Problem: which of 12 crystals of space group C2/c has a band gap of 4.14 eV, within 0.20 eV? I calculate the band gap with LDA in VASP, one candidate at a time. I did not relax the structures again, as this had been done beforehand with PBE. Known in advance is the mean atomic mass of each candidate, as follows.

| candidate | mean atomic mass (u) |
|---|---|
| LiTaO3 | 47.18 |
| CsGaS2 | 66.69 |
| LiNbO3 | 29.57 |
| GeO2 | 34.88 |
| MgSiO3 | 20.08 |
| ScGaInN3 | 45.25 |
| MgGeO3 | 28.99 |
| ZrTaAlC3 | 55.86 |
| SbAsO5 | 39.53 |
| SbPO5 | 33.25 |
| SrCa2 | 55.93 |
| LiBiO3 | 52.78 |

I choose using a trend from earlier results for crystals of space group C2/c: where the mean atomic mass is higher, the band gap is mostly smaller.

My first choice is ZrTaAlC3, which gives 0.00 eV. The value is too low, so the next candidate is MgSiO3, with a lower mean atomic mass of 20.08 u. It yields 4.31 eV. This is the crystal I was looking for, found after two runs.